The search varies the biaxial strain in the (0001) plane until the volume per atom of AlGa6As4N3 (R3m) matches 17.565 Å³ within 0.040 Å³, using PBEsol in VASP 6.6.1. Runs are possible at -1, 0, +1 and +2 % only.

Starting at +2 %, the calculation gives 18.069 Å³.

The current value is too high. It is known that stretching a crystal usually gives it more volume. This points the search to +1 %, and the run there gives 17.810 Å³.

The last two runs, joined by a straight line, point to about +0.1 %. The search takes 0 %, the nearest available, and obtains 17.549 Å³.

The run at 0 % meets the target of 17.565 Å³ with 17.549 Å³, after three runs in all.